## Exercise: the mean nearest-neighbour distance of SiGeSn2 (P3m1) as a function of the biaxial strain in the (0001) plane

For SiGeSn2 (P3m1), we look for the biaxial strain in the (0001) plane at which the mean nearest-neighbour distance comes to 2.6645 Å, allowing a deviation of 0.0010 Å. Each run uses PBE in VASP. Calculations are available only at the following settings: -0.75, 0, +0.75 and +1.5 %.

A first calculation at 0 % returns 2.6476 Å. Physics tells us that stretching a crystal usually moves its atoms apart. With the current value too low, the search moves to +0.75 %, which gives 2.6557 Å. Drawing a straight line through the last two points gives an estimate of about +1.56 %. We run the nearest setting, +1.5 %, and get 2.6639 Å. Here the result meets the target within the tolerance, and the search is complete after three runs.